For Ni2Pd (P6_3/mmc), I searched for the pressure that gives a lattice parameter a of 4.151 Å within 0.003 Å, using calculations with PET-OMat-S in UPET. The settings available to me were 0, 2.5, 5 and 7.5 GPa, and no others.

The first calculation was at 0 GPa, and the result was 4.189 Å. Because pressure usually shortens the lattice parameters, and my value was too high, I tried 2.5 GPa next and obtained 4.170 Å. Using the last two runs for a linear estimate, I expected the target at roughly 5.0 GPa. At 5 GPa, the closest setting I had, the result was 4.152 Å. Because this result is within the tolerance of the target, I did not need any further runs.